We search for the strain along [100] under uniaxial stress that brings the minimum direct gap of Al2Ga3InN6 (Cm) to 1.613 eV, allowing 0.010 eV, using PBEsol in VASP 6.6.1. The available runs cover -2, -1, 0, +1 and +2 % and no other settings.

A first run at 0 % yields 1.753 eV. The first value is too high, and one point gives no direction. The run at −2 % returns 1.878 eV. A linear estimate from the last two runs puts the target near +2.2 %. We run at +2 %, the closest available setting, and obtain 1.618 eV. That meets the target of 1.613 eV within the tolerance. The search ends after three runs.

Every run described above appears in the following table, in order of execution.

| strain (%) | minimum direct gap (eV) |
|---|---|
| 0 | 1.753 |
| −2 | 1.878 |
| 2 | 1.618 |